**Locating a target electronic permittivity among crystals that contain hydrogen**

The task is to pick, from 13 crystals that contain hydrogen, a crystal with an electronic permittivity of 2.3 within 0.2. We calculate the electronic permittivity with r2SCAN in the unnamed code, one candidate at a time.

Earlier calculations give the band gap for every candidate, as listed in the following table.

\begin{tabular}{lr}
\hline
candidate & band gap (eV) \\
\hline
LuHO2 (Pmn2\_1) & 4.97 \\
MgH2 (Pbcn) & 4.29 \\
La2HSe2F (P-6m2) & 2.23 \\
Ac2PH2Br (P-3m1) & 1.96 \\
TaHO3 (R-3c) & 2.93 \\
Ac2AsH2Br (P-3m1) & 1.86 \\
H4NF (P6\_3mc) & 6.56 \\
NaH (rock salt) & 4.40 \\
MgH2 (rutile) & 4.39 \\
Ca2H3NO6 (P-62m) & 3.37 \\
LiHS (Ama2) & 3.94 \\
Cs3RbH4 (Pm-3m) & 2.20 \\
Cs2AsPH4O8 (Pm) & 5.11 \\
\hline
\end{tabular}

Earlier results help here. Among crystals that contain hydrogen, those whose band gap is larger mostly have an electronic permittivity that is lower, and this guides the choice.

The search opens with La2HSe2F, whose electronic permittivity is 6.5. The value lies above the target, so the next candidate should have a larger band gap. We choose Cs2AsPH4O8 (5.11 eV) and obtain 2.4. The result agrees with 2.3 within the tolerance, so this is the crystal that was sought.